### Matching a desired formation energy among crystals that contain bismuth

Among 12 crystals that contain bismuth, the search looks for one whose formation energy comes to -0.684 eV/atom, give or take 0.060 eV/atom, calculating candidates one by one with r2SCAN in the unnamed code.

What is known beforehand is the mean atomic mass of each crystal, listed in the table below.

| candidate | structure | mean atomic mass (u) |
|---|---|---|
| InBi | zinc blende | 161.9 |
| Cs2BiSbO4 | C2 | 82.6 |
| Li9BiSb2 | Immm | 42.9 |
| In4Bi3As | P-43m | 145.1 |
| GeBi2Te4 | I-4m2 | 143.0 |
| PtBi | NiAs type | 202.0 |
| K2BiSbO4 | C2 | 59.1 |
| Sn3Bi | I-42d | 141.3 |
| Sr2Mg3CdBi2Sb2 | Cm | 102.2 |
| In4BiAs3 | P-43m | 111.6 |
| Ag2BiSbO4 | C2 | 76.3 |
| Sr2MgCd3Bi2Sb2 | Cm | 119.8 |

The choice is guided by a trend seen in earlier results for crystals that contain bismuth: those with a higher mean atomic mass mostly have a higher formation energy as well.

The first candidate is Sr2Mg3CdBi2Sb2, and its formation energy comes out at -0.781 eV/atom. Being too low, the result points towards a higher mean atomic mass, so Sr2MgCd3Bi2Sb2 is tried next. Its mean atomic mass is 119.8 u, and it yields -0.643 eV/atom. This is within the tolerance of the target value, so this crystal is the answer.